Which share of S replaced by Se brings the mean nearest-neighbour distance of Cd4TeS3 (Pmm2) to 2.6003 Å, give or take 0.0050 Å? The calculations below, done with PBE in GPAW 26.7.0, settle it. As for the grid, it covers 0, 33.3, 66.7 and 100 % and nothing in between, since no other settings could be run.

At 100 %, the first calculation comes out at 2.7006 Å. With the first run at the end of the range already too high, the search could only move one way. Running 33.3 % gave 2.6136 Å.

Still short of the target after a step the right way, so the run goes on to 0 %. It gives 2.6014 Å. Close enough: the result is within tolerance, and three runs were needed in total.

Here are all the runs described above, in the order I made them:

| share replaced (%) | mean nearest-neighbour distance (Å) |
|---|---|
| 100 | 2.7006 |
| 33.3 | 2.6136 |
| 0 | 2.6014 |